# Target minimum direct gap of YNbO4 (Cmmm): scan over pressure

The question was at which pressure the minimum direct gap of YNbO4 (Cmmm) would come to 2.372 eV, with a tolerance of 0.004 eV. Calculations with LDA in GPAW were used to answer it. All structures used here had first been relaxed with PBE. Runs were limited to 0, 2.5, 5 and 7.5 GPa, and the answer was sought among these settings only.

The first run, at 0 GPa, gave 2.313 eV. The opening run sat at one end of the range of settings, and its result was too low. That left settings on one side only, and the run at 2.5 GPa that followed gave 2.341 eV. Drawing a straight line through the last two results gave about 5.3 GPa for the target. The run at 5 GPa, the nearest possible setting, gave 2.370 eV. This was close enough to the target, and we stopped the search at that point.